Biaxial strain in the (001) plane as a control parameter for the mean nearest-neighbour distance of ScNi (CsCl type)

This section determines which biaxial strain in the (001) plane brings the mean nearest-neighbour distance of ScNi (CsCl type) to 2.7212 Å within 0.0030 Å, using MACE-MPA-0 in MACE. Calculations are available only at -3, -1.5, 0, +1.5 and +3 %.

At 0 %, the starting point, the value is 2.7498 Å. So far the value is too high. It is known that stretching a crystal usually moves its atoms apart. The next run accordingly used -1.5 % and obtained 2.7337 Å. A straight line through the previous two results crosses the target at about -2.7 %. Taking the nearest available setting, -3 %, yields 2.7193 Å. The search ends at -3 % with a value of 2.7193 Å, which lies within the tolerance.